Dependence of the lattice parameter c of ZnH6C2 (P2_1/c) on the pressure

The question is at which pressure the lattice parameter c of ZnH6C2 (P2_1/c) reaches 7.62 Å, within 0.02 Å. Calculations with r2SCAN+D3(BJ) in the unnamed code provide the answer. Only the settings 0, 0.5, 1 and 2 GPa can be examined, as the runs are restricted to these values.

At 0 GPa, the initial run yields 7.87 Å. Because pressure usually shortens the lattice parameters, a result that is too high points to the side of the range where 1 GPa lies, and the run at that setting gave 7.62 Å. This lies within the tolerance, and the search ended there.